Calculations with PBE in SIESTA are used to find the biaxial strain in the (001) plane at which La2ScAlO6 (I4/m) has a band gap of 3.71 eV, to within 0.01 eV. Structures relaxed previously with PBEsol were used for these calculations. Calculations are available for -0.8, 0, +0.8 and +1.6 % only.

Starting at 0 %, a value of 3.54 eV is obtained.

The value is too low. Since one run does not show which way to go, a second run is made at +1.6 %, giving 3.71 eV. The target of 3.71 eV is met within the tolerance, and the search is stopped.